We look for the strain along [010] under uniaxial stress that brings the volume per atom of InSe (C2/m) to 25.944 Å³ within 0.005 Å³, calculating with PBE+D3(BJ) in VASP. The possible settings for a run are limited to 0, +0.75, +1.5 and +2.25 %, so the answer has to be found among these values.

A first calculation at 0 % returns 25.908 Å³.

The present result is too low, and stretching a crystal usually gives it more volume. This points to +0.75 % as the next setting. There the value comes out at 25.944 Å³. This value satisfies the tolerance, so the protocol stops at this point.